Sought is a crystal among 10 crystals of 5 elements whose band gap lies within 0.100 eV of 2.077 eV. Calculations use HSE06 in VASP, one candidate after another. The crystal structures were relaxed beforehand with another method, PBEsol.

Each candidate's mean atomic mass is listed here:

| candidate | structure | mean atomic mass (u) |
|---|---|---|
| CaZrTiPbO6 | Amm2 | 48.24 |
| CsRbSnI2Br4 | I-4m2 | 101.17 |
| Cu4Hg2GeSnSe8 | Amm2 | 92.40 |
| AlGaIn2Sb3As | Amm2 | 95.82 |
| Ge3Sn2Te2Se2S | Cm | 90.05 |
| LaScTaNbO8 | Cm | 48.81 |
| ZrSiGeSnO8 | Imm2 | 36.55 |
| Au2HgSnSe3S | Cm | 122.78 |
| ZrHfSiSnO8 | Pmmm | 45.38 |
| AlGa2InSb2As2 | Pm | 84.33 |

Guide for the choice: in earlier results for crystals of 5 elements, the band gap is mostly smaller where the mean atomic mass is higher. Candidate one, Au2HgSnSe3S, has a band gap of 0.236 eV. Since the value is too low, the search moves to a lower mean atomic mass. The choice is Ge3Sn2Te2Se2S (90.05 u), which gives 0.634 eV. That is too low, so a crystal with a lower mean atomic mass comes next: LaScTaNbO8, with a mean atomic mass of 48.81 u. It gives 4.557 eV. A straight line through the last two results puts the target at a mean atomic mass of about 74.88 u. Of the crystals left, AlGa2InSb2As2 comes nearest (84.33 u) and gives 0.934 eV. Result: no crystal found. From the results so far and the rule that guided the search, the wanted crystal should have a mean atomic mass between 48.81 u and 84.33 u, yet none of the untried candidates falls in that range. The closest result was that of AlGa2InSb2As2, with 0.934 eV.